This search runs through 11 crystals of space group P31m that contain nitrogen to find a mean nearest-neighbour distance of 2.2120 Å, allowing 0.0200 Å. Calculations with r2SCAN in VASP are done for one crystal at a time.

Listed below is the mean atomic mass, already available, for each candidate.

```
candidate      mean atomic mass (u)
In6Sb5N                       109.3
Al5GaP2N4                      26.9
Al2GaB3N6                      20.0
Al3Ga2BN6                      26.3
Al6AsN5                        25.6
TiTaN                          80.9
Al5GaAs2N4                     34.2
Al2Ga3SbAs3N3                  54.3
Al3B3Sb2PN3                    35.8
Ga6AsN5                        46.9
Al2Ga3InN6                     38.5
```

For crystals of space group P31m that contain nitrogen, earlier results indicate that the mean nearest-neighbour distance is mostly larger where the mean atomic mass is higher. This serves as a guide.

The calculation for Al2Ga3SbAs3N3, the first candidate, yields 2.1014 Å. The result falls short of the target. The next candidate should have a higher mean atomic mass, and TiTaN, at 80.9 u, is chosen. It yields 2.1138 Å. Since the value is too low, the search moves to a higher mean atomic mass. In6Sb5N, with 109.3 u, gives 2.5506 Å. No crystal was found. The mean atomic mass sought lies between 80.9 u and 109.3 u, according to the results obtained and the rule that directed the search. There is no untried candidate within these bounds. Of the crystals computed in three runs, TiTaN came closest, with 2.1138 Å.